Among 11 crystals that contain oxygen, the search looks for a band gap of 0.7 eV, allowing 0.1 eV. Each candidate is calculated separately with LDA in GPAW 26.7.0.

Previous calculations provide the following formation energy for the candidates.

| candidate | structure | formation energy (eV/atom) |
|---|---|---|
| MgGeO3 | P4mm | −2.181 |
| BaZr2PbO6 | Cmmm | −3.228 |
| Cs2Rb2WSeO6 | P3 | −1.846 |
| ZrGeO4 | Pmmn | −2.715 |
| HfSiO4 | I-4m2 | −3.262 |
| HfO2 | fluorite | −3.850 |
| Ca3PbO | Pm-3m | −1.801 |
| Sr2NbBiO6 | Amm2 | −2.656 |
| Ba2TaBiO6 | P4/mmm | −2.709 |
| CaTaNb2O6 | Amm2 | −2.693 |
| Zr2HfTiO8 | Pmm2 | −3.702 |

The search is guided by earlier results for crystals that contain oxygen, in which a higher formation energy mostly came with a smaller band gap.

For HfO2, the first candidate, the band gap is 3.7 eV.

Above target, so the next candidate is Sr2NbBiO6, with a higher formation energy of −2.656 eV/atom. It gives 0.7 eV.

With this result inside the tolerance, the crystal is identified and the search is complete after two runs.